Among 13 films that contain antimony, one with a surface energy of 0.415 J/m² is sought. The tolerance is 0.050 J/m². Calculations run one by one with UPET and PET-OMat-S+D3(BJ).

Earlier calculations give the mean nearest-neighbour distance of each candidate. The table lists these values.

```
candidate,crystal structure,film,mean nearest-neighbour distance (Å)
Al3InSb2P2(010),Cm,10.6 Å,2.45
Ga4InSbAs4(11-20),R3m,8.3 Å,2.50
Ti2GaPt2Sb(110),I-42d,4.3 Å,2.53
LuY2Ni3Sb3(11-20),P3m1,9.0 Å,2.61
BaSbBr(010),Fdd2,10.2 Å,3.00
InSb(11-20),wurtzite,9.4 Å,2.84
GaInSbAs(11-20),R3m,10.8 Å,2.55
GaSb(110),zinc blende,13.2 Å,2.65
Al2SbAs(11-20),R3m,4.2 Å,2.48
Al3SbAs2(11-20),P3m1,8.3 Å,2.48
Ga2In3Sb2As3(11-20),R3m,6.6 Å,2.60
InBSbP(11-20),P3m1,5.8 Å,2.15
ZnSb(010),Pbca,7.8 Å,2.62
```

This search draws on earlier results for films that contain antimony. In those, the surface energy was mostly lower when the mean nearest-neighbour distance was larger. The next candidate is chosen accordingly.

The search starts with Ga2In3Sb2As3(11-20). The result is 0.617 J/m². This is above the target. The next candidate should have a larger mean nearest-neighbour distance. The choice is GaSb(110) (2.65 Å), which gives 0.664 J/m². The calculation for GaSb(110) did not bring the target closer. Clearly the mean nearest-neighbour distance does not decide alone. The search continues. Since the result exceeds the target, the next candidate should have a larger mean nearest-neighbour distance. InSb(11-20), at 2.84 Å, is selected and yields 0.493 J/m². If the last two results are joined by a straight line, the target corresponds to a mean nearest-neighbour distance of roughly 2.93 Å. Among those not yet calculated, BaSbBr(010) (3.00 Å) is nearest, and the result is 0.393 J/m². With this result the search is complete after four runs. This crystal is the answer.